Which of 11 zinc-doped crystals has a substitution energy of 6.480 eV, within 0.200 eV? The substitution energy is calculated with r2SCAN+rVV10 in the unnamed code, one candidate at a time.

Each candidate's distance to the site's neighbours is known from earlier work of this kind and is shown in the following table.

| candidate | crystal structure | defect | mean distance to neighbours (Å) |
|---|---|---|---|
| BaBBiS4 | P-1 | Zn-doped, cell of 42 atoms | 2.1934 |
| SrYCuSe3 | Cmcm | Zn-doped, cell of 36 atoms | 2.4495 |
| Mg2AlIn | P2/m | Zn-doped, cell of 32 atoms | 3.0956 |
| BaSi2 | Pnma | Zn-doped, cell of 48 atoms | 2.7132 |
| NiCuPd4Sn2 | Pmmm | Zn-doped, cell of 32 atoms | 2.7467 |
| SrCuAs | P6_3/mmc | Zn-doped, cell of 24 atoms | 2.4638 |
| GaBO3 | R-3c | Zn-doped, cell of 40 atoms | 1.7727 |
| CdGeP2 | I-42d | Zn-doped, cell of 32 atoms | 2.3434 |
| CdGeAs2 | I-42d | Zn-doped, cell of 40 atoms | 2.4836 |
| AlAgO2 | Pna2_1 | Zn-doped, cell of 32 atoms | 1.9352 |
| SiN2 | Pa-3 | Zn-doped, cell of 48 atoms | 2.0023 |

Earlier results for zinc-doped crystals show that those with a larger distance to the site's neighbours mostly have a lower substitution energy, and this guides the choice among the candidates.

The first calculation, for Zn-doped SrCuAs, yields 0.485 eV. The last result lies below the target, which points to a crystal with a smaller distance to the site's neighbours. Zn-doped GaBO3, at 1.7727 Å, produces 6.486 eV. This is the crystal the search was meant to find, and it took two runs to reach it.